**Locating the thickness of a film with (110) faces at which InN (zinc blende) attains a target surface energy**

We determine the thickness of a film with (110) faces at which the surface energy of InN (zinc blende) reaches 1.225 J/m² to within 0.010 J/m², using PBEsol calculations in Quantum ESPRESSO. No settings other than 3.5, 7.1, 10.6 and 14.1 Å were included in the calculations.

The search begins at 14.1 Å, where the value is 1.464 J/m². The starting setting lay at the end of the available range and produced a value that was too high. Only settings on one side are thus admissible, and 10.6 Å, tested next, gives 1.462 J/m². The last step moved in the right direction but not far enough, so the next run is at 7.1 Å, further along. It gives 1.448 J/m². Moving further in the same direction, to 3.5 Å, is required, as the last step did not go far enough. The result is 1.228 J/m². As this matches 1.225 J/m² within the tolerance, the procedure is complete after four runs.